The task is to find, among 13 crystals that contain barium, one whose elastic constant C44 is 107 GPa to within 4 GPa. Each candidate is calculated separately with MACE-MPA-0+D3(BJ) in MACE 0.3.16.

Earlier calculations give the mean nearest-neighbour distance of each candidate, as listed in the table below.

\begin{tabular}{lrr}
\hline
candidate & structure & mean nearest-neighbour distance (Å) \\
\hline
Ba2Ca2BiAsS & I4mm & 2.960 \\
BaCaSb4O12 & P-31m & 2.073 \\
BaTiO3 & cubic perovskite & 2.169 \\
BaSrZr2O6 & Fm-3m & 2.276 \\
BaSrHf2O6 & Fm-3m & 2.248 \\
Ba2YBiO6 & P4/mmm & 2.309 \\
Ba2ZrPbO6 & Fm-3m & 2.291 \\
CsBaBr2Cl & P4/mmm & 3.312 \\
Ba2CaTi3O9 & P-3m1 & 2.138 \\
BaZrO3 & cubic perovskite & 2.292 \\
BaYbPCl & R3m & 3.011 \\
Ba2GdSbO6 & Fm-3m & 2.232 \\
Ba2HfTiO6 & P4/mmm & 2.190 \\
\hline
\end{tabular}

In crystals that contain barium, as earlier results show, the elastic constant C44 is mostly lower where the mean nearest-neighbour distance is larger. This points to which candidate to take.

We begin with BaTiO3. Its elastic constant C44 comes out as 126 GPa. Too high. A larger mean nearest-neighbour distance should help, so the next candidate is Ba2YBiO6, with a mean nearest-neighbour distance of 2.309 Å. It gives 53 GPa. A linear estimate based on the last two results points to a mean nearest-neighbour distance of about 2.205 Å. We take Ba2HfTiO6, whose mean nearest-neighbour distance of 2.190 Å is closest among those left, and get 105 GPa. The search is therefore complete after three runs, and this crystal is the answer.